This page tracks a search through 13 crystals that contain silicon for a maximum lasting d-shell moment of 0.060 μB within 0.005 μB, with each candidate calculated separately in w2dynamics 1.1.5 on the bands of Quantum ESPRESSO 7.5 at the PBEsol+DMFT level. These calculations start from structures that had already been relaxed with r2SCAN. DMFT describes the paramagnet at 600 K.

From previous calculations we already know the maximum instantaneous d-shell moment of each candidate. These values are listed here.

| candidate | max. instantaneous moment of a d shell (μB) |
|---|---|
| Mn4Co2SiGe (P-4m2) | 3.26 |
| TiNbSi2Ge2 (F222) | 1.72 |
| Ti2V2Si4As3P (I4mm) | 1.82 |
| Cr3Si (Pm-3n) | 1.92 |
| TiNiSiGe (Pmn2_1) | 1.64 |
| ZrTiSi (P-62m) | 1.63 |
| TiFe2Si (Heusler) | 1.60 |
| TiTa2Si2 (P4/mbm) | 1.59 |
| NiIrSi2 (Pmc2_1) | 0.98 |
| Co2Si3Ge (Pn-3m) | 1.28 |
| NiPt3Si4Ge4 (P4/mmm) | 0.98 |
| CoPtSiGe (Pmn2_1) | 1.36 |
| MoSiGe (P3_212) | 1.70 |

Earlier results for crystals that contain silicon show that those with a larger maximum instantaneous d-shell moment mostly have a larger maximum lasting d-shell moment, and this guides which candidate to try next.

For TiNbSi2Ge2, the first candidate, the calculation yields 0.083 μB. Because the result is too high, we choose MoSiGe next, whose maximum instantaneous d-shell moment of 1.70 μB is smaller. Its value is 0.059 μB. This crystal therefore fulfils the search, which ends after two runs.